At which biaxial strain in the (10-10) plane does the mean nearest-neighbour distance of VSi2 (P6_422) reach 2.39 Å, within 0.01 Å? Calculations with PBE in Quantum ESPRESSO 7.5 are used to find out. Runs can be performed at -4.5, -3, -1.5 and 0 % and at no other settings.

The search begins at 0 %, which gives 2.49 Å. It is established that stretching a crystal usually moves its atoms apart. With the value so far too high, the search continues at -1.5 %. The result is 2.46 Å. A linear estimate from the last two results puts the target near -5.0 %. The closest setting available, -4.5 %, gives 2.39 Å. With 2.39 Å at -4.5 %, the requirement is satisfied. In total, three runs were made.